Finding the pressure that gives HfSeS (P-3m1) a chosen lattice parameter c

Our question is at what pressure the lattice parameter c of HfSeS (P-3m1) reaches 11.515 Å, allowing a tolerance of 0.040 Å. To answer it, we run calculations with PBE+D3(BJ) in GPAW. Only 0, 2, 4 and 8 GPa are available as settings for the runs, and any answer must be chosen from among them.

Our first calculation, at 0 GPa, yields 11.819 Å.

Because the current value is too high, we need to push it the other way. Here a basic physical fact helps: pressure usually shortens the lattice parameters. Following it, we choose 4 GPa and obtain 11.315 Å.

From a linear estimate based on the latest two runs, the target should be reached at about 2.4 GPa. We choose 2 GPa as the nearest setting and obtain 11.489 Å.

The result lies within the tolerance, which means the search is finished. Reaching 11.515 Å took three runs.